The task is to find the share of Pd replaced by Pt at which Li2Pd3SN8 (R-3m) has a mean nearest-neighbour distance of 1.9034 Å, allowing a deviation of 0.0020 Å. To do so, we perform calculations with PET-MAD-S 1.6 in UPET. It should be kept in mind that runs are possible at 0, 33.3, 66.7 and 100 % and at no other settings.

To begin with, we try 66.7 %, and the result is 1.8920 Å. We are below the target, and from one result we cannot yet tell the direction. We therefore calculate at 100 % as well, with the result 1.9035 Å. The value agrees with the target of 1.9034 Å within the tolerance, which concludes the search after two runs. If we interpolate between the results, we find that exactly 1.9034 Å would be obtained at approximately 99.7 %.